# Search among films that contain carbon for a target work function

The question was which of 10 films that contain carbon has a work function of 4.0 eV, within 0.1 eV. We calculated the work function for one candidate at a time with PBE in VASP 6.6.1. The mean nearest-neighbour distance of each candidate was already known from earlier calculations and is listed below.

```json
[
  {"candidate": "Ta4Nb2V3C9(001)", "crystal structure": "–", "film": "14 Å, Nb at the surface", "mean nearest-neighbour distance (Å)": 2.132},
  {"candidate": "Ta3CN2(010)", "crystal structure": "Amm2", "film": "4.6 Å", "mean nearest-neighbour distance (Å)": 2.028},
  {"candidate": "TaC(001)", "crystal structure": "rock salt", "film": "17.9 Å", "mean nearest-neighbour distance (Å)": 2.204},
  {"candidate": "Pd2BC2(110)", "crystal structure": "I4/mmm", "film": "8.2 Å", "mean nearest-neighbour distance (Å)": 1.714},
  {"candidate": "Zr4C3N(11-20)", "crystal structure": "R-3m", "film": "8.3 Å", "mean nearest-neighbour distance (Å)": 2.234},
  {"candidate": "TaAlSiC(11-20)", "crystal structure": "R3m", "film": "9.2 Å", "mean nearest-neighbour distance (Å)": 2.172},
  {"candidate": "ZrTa4C5(010)", "crystal structure": "Immm", "film": "4.5 Å", "mean nearest-neighbour distance (Å)": 2.170},
  {"candidate": "ZrTaC2(10-10)", "crystal structure": "R-3m", "film": "4.7 Å", "mean nearest-neighbour distance (Å)": 2.100},
  {"candidate": "TiNbC2(10-10)", "crystal structure": "R-3m", "film": "4.5 Å", "mean nearest-neighbour distance (Å)": 2.031},
  {"candidate": "Ta2NbC3(001)", "crystal structure": "Immm", "film": "9.5 Å", "mean nearest-neighbour distance (Å)": 2.175}
]
```

We used a trend from earlier results for films that contain carbon: those with a larger mean nearest-neighbour distance mostly have a smaller work function. First calculated was Zr4C3N(11-20), with a work function of 3.3 eV. Too low. The next candidate, TiNbC2(10-10), had a smaller mean nearest-neighbour distance of 2.031 Å and came out at 4.2 eV. The last two results, on a straight line, pointed to a mean nearest-neighbour distance of about 2.076 Å. Among those left, ZrTaC2(10-10) (2.100 Å) was nearest. Its result was 4.2 eV. Since the result was too high, we chose TaAlSiC(11-20), with a larger mean nearest-neighbour distance (2.172 Å). Its result was 4.1 eV. So this was the crystal in question, found after four runs.